We used the unnamed code with PBEsol+SOC to work out which biaxial strain in the (0001) plane gave BaSrTi2O6 (R3m) a volume per atom of 12.07 Å³, allowing 0.04 Å³ either way. Only the settings -2, -1, 0, +1 and +2 % are admissible for the calculations.

To begin with we ran at 0 %, and the result was 12.25 Å³. At this point the value was too high. We knew that stretching a crystal usually gives it more volume, so we moved to -2 %, which gave 11.88 Å³. Joining the last two results with a straight line pointed to about -1.0 % for the target. The run at -1 %, the nearest available setting, gave 12.06 Å³. That landed within the tolerance, which ended the search.